## Finding a target maximum zone-centre phonon frequency without LO shift among crystals of space group Cm that contain oxygen

Which of 12 crystals of space group Cm that contain oxygen has a maximum zone-centre phonon frequency without LO shift of 666.01 cm⁻¹, within 10.00 cm⁻¹? We calculate the maximum zone-centre phonon frequency without LO shift with MACE-MPA-0 in MACE 0.3.16, one candidate at a time. Earlier calculations give the mean nearest-neighbour distance of each candidate:

| candidate | mean nearest-neighbour distance (Å) |
|---|---|
| MgZn3Cd2O6 | 2.029 |
| GdGa2InO6 | 1.970 |
| MgZn5O6 | 1.997 |
| ZnSnO3 | 1.988 |
| NbAl2SbO8 | 1.880 |
| LuGa2InO6 | 1.959 |
| Y2TaSbO8 | 2.024 |
| Y2TaAsO8 | 1.956 |
| ZnCdGe2O4 | 1.966 |
| Al2Cd3SnO8 | 1.998 |
| Y2TaPO8 | 1.889 |
| Y2TiSiO7 | 1.819 |

For crystals of space group Cm that contain oxygen, earlier results link a larger mean nearest-neighbour distance to a lower maximum zone-centre phonon frequency without LO shift in most cases. The search uses this to pick candidates.

The search begins with GdGa2InO6, whose maximum zone-centre phonon frequency without LO shift is 639.26 cm⁻¹. Since the value is too low, we choose LuGa2InO6, whose mean nearest-neighbour distance is smaller at 1.959 Å. Its result is 661.60 cm⁻¹. The result matches the target of 666.01 cm⁻¹ within the tolerance. This is the crystal the search looks for.